Runs with SevenNet-0 in SevenNet search for the pressure that brings the lattice parameter a of LaYAl2O6 (I-42m) to 5.1694 Å, within 0.0070 Å. Runs are possible only at 0, 4, 8, 12 and 16 GPa.

The first run, at 0 GPa, gives 5.3134 Å. So far the result is too high, and pressure usually shortens the lattice parameters. That points to 8 GPa, which gives 5.2355 Å. A straight line through the last two runs reaches the target near 14.8 GPa. The nearest available setting is 16 GPa, which gives 5.1709 Å. Close enough to 5.1694 Å. The search stops after three runs.